### Search over biaxial strain in the (010) plane for a target mean nearest-neighbour distance of Zr3HfC4 (C2/m)

The question here is at which biaxial strain in the (010) plane the mean nearest-neighbour distance of Zr3HfC4 (C2/m) comes within 0.0040 Å of 2.3526 Å. I answered it with RPBE calculations in SIESTA 5.4.2. I can only run the calculation at the following settings: -3, -1.5, 0, +1.5 and +3 %.

The first run, at +3 %, gives 2.3748 Å.

So far the value is too high. Since stretching a crystal usually moves its atoms apart, I moved to 0 %, which gives 2.3533 Å.

This is within the tolerance, so I ended the search here.